Which of 14 crystals of four elements has a formation energy of -3.2838 eV/atom, within 0.1000 eV/atom? The formation energy was calculated with PBEsol in VASP 6.6.1, one candidate at a time. The table lists the volume per atom of the candidates, as obtained in earlier calculations.

| candidate | volume per atom (Å³) |
|---|---|
| Pb10Te3Se3S4 (Amm2) | 28.9 |
| GaBSbN (P3m1) | 15.0 |
| InSbAsP (Pmm2) | 22.4 |
| GaIn3As2P2 (Pm) | 25.4 |
| CsZn4AsN2 (P4/mmm) | 17.1 |
| ZrHfTi2O8 (P-1) | 11.4 |
| Ti2TaVO8 (Cm) | 12.2 |
| Hf2GeSnO8 (Pmmn) | 11.6 |
| Li2HgGeO4 (C222_1) | 12.6 |
| Ge4SnSe3S2 (R-3m) | 21.4 |
| HfSi4GeO12 (C2) | 14.1 |
| HfSnPb2O6 (R3m) | 13.9 |
| Cd3HgSe2S2 (P3m1) | 26.7 |
| CdSi2GeO7 (C2) | 10.9 |

The choice is guided by earlier results for crystals of four elements. In these, crystals with a larger volume per atom mostly also have a higher formation energy.

First in line is GaBSbN. Its formation energy is 0.0551 eV/atom. Too high, so we looked for a smaller volume per atom. The choice is ZrHfTi2O8, whose volume per atom is 11.4 Å³, and the result is -3.3347 eV/atom. That matches the target of -3.2838 eV/atom, and the search ends with this crystal.